# Tuning the uniaxial stress of GaN (wurtzite) by strain along [1-100] under uniaxial stress

At which strain along [1-100] under uniaxial stress does the uniaxial stress of GaN (wurtzite) come to 3.012 GPa? The tolerance is 0.600 GPa. Runs are done with optB88-vdW in SIESTA. The choice is limited to -2.4, -1.2, +1.2 and +2.4 %. Runs at other settings are not possible.

Run 1, at -2.4 %: -6.381 GPa.

The result is too low. From physics, more stretching needs more tensile stress. That points to -1.2 % as the next setting. -1.2 % gives -3.332 GPa.

By a straight line through the last two results, the target lies near +1.3 %. +1.2 % is the closest setting available. It yields 2.955 GPa.

Target met: +1.2 % gives 2.955 GPa. Runs made: three runs.